Search among crystals of space group P-6m2 that contain germanium for a target transverse speed of sound

Among 14 crystals of space group P-6m2 that contain germanium, one with a transverse speed of sound of 2.08 km/s within 0.09 km/s is sought. MACE-MPA-0 calculations in MACE 0.3.16 treat one candidate at a time. Known values of mean atomic mass for all candidates:

```
candidate    mean atomic mass (u)
TiCo4Ge                      59.4
ZnIn2GeO6                    46.4
SiGe                         50.4
VPt4Ge                      150.6
Fe2SiGe                      53.1
CdAu2Ru2Ge                  130.2
HfCo6Si2Ge4                  67.6
GdGaGe                       99.9
ZrCo6Si3Ge3                  57.5
Mn2CoCuGe2                   62.9
TaPt4Ge                     172.3
ZrFe6Si5Ge                   49.2
Ni2GeP                       55.2
Ge3Pb                       106.3
```

Among crystals of space group P-6m2 that contain germanium, a higher mean atomic mass has mostly gone with a lower transverse speed of sound in earlier results. The choice of the next candidate relies on this, within crystals of space group P-6m2 that contain germanium only.

1. First candidate: ZrFe6Si5Ge, giving 3.95 km/s.
2. The result exceeds the target. Next is CdAu2Ru2Ge, whose mean atomic mass is higher at 130.2 u, and it gives 1.57 km/s.
3. By linear estimate from the last two results, the target lies near a mean atomic mass of 112.8 u. The closest remaining candidate, Ge3Pb at 106.3 u, gives 1.65 km/s.
4. Below target, so a lower mean atomic mass is needed. GdGaGe, at 99.9 u, gives 2.42 km/s.

The search did not find the wanted crystal. Its mean atomic mass should fall between 99.9 u and 106.3 u, going by the rule followed and the results from four runs. No candidate left untried lies in that interval. The closest result was for GdGaGe, with 2.42 km/s.